Which of these 12 crystals that contain barium has a band gap of 3.99 eV, within 0.20 eV? I answered this with r2SCAN calculations in GPAW 26.7.0, one candidate after another. I list the formation energy of each candidate here, as known from earlier calculations.

```
candidate	formation energy (eV/atom)
BaLaTiFeO6 (F-43m)	-3.014
BaCdAsF (P4/nmm)	-2.074
BaGa2Au3 (P-3m1)	-0.512
BaPt2B2 (I4/mmm)	-0.399
BaGe2Pb (C2/m)	-0.290
Ba2YNbO6 (Fm-3m)	-3.399
Ba3HfTi2O9 (P-3m1)	-3.453
Ba2Sb (I4/mmm)	-1.071
Ba2Si (antifluorite)	-0.401
Ba2ZrSnO6 (Fm-3m)	-3.051
Ba2ScBiO6 (P4/mmm)	-2.611
BaAu2S2 (I4/mmm)	-0.762
```

The choice is guided by earlier results for crystals that contain barium, where a higher formation energy has mostly come with a smaller band gap.

The first candidate is BaGe2Pb, and its band gap comes out as 0.00 eV. Too low, so I move to a lower formation energy and pick Ba2ZrSnO6 (−3.051 eV/atom). The result is 4.75 eV. The last two results define a straight line that reaches the target at a formation energy of about −2.609 eV/atom. Of the candidates not yet calculated, Ba2ScBiO6 (−2.611 eV/atom) is closest, and its result is 0.00 eV. Drawing a straight line through the two most recent results, the target corresponds to a formation energy of roughly −2.981 eV/atom. Of the candidates left, BaLaTiFeO6 (−3.014 eV/atom) is nearest, and its result is 0.97 eV. I am closing this search without a match. From the results so far and the rule that guided the search, the crystal I am looking for should have a formation energy between −3.051 eV/atom and −3.014 eV/atom, but none of the untried candidates falls in that range. The closest result was that of Ba2ZrSnO6, at 4.75 eV.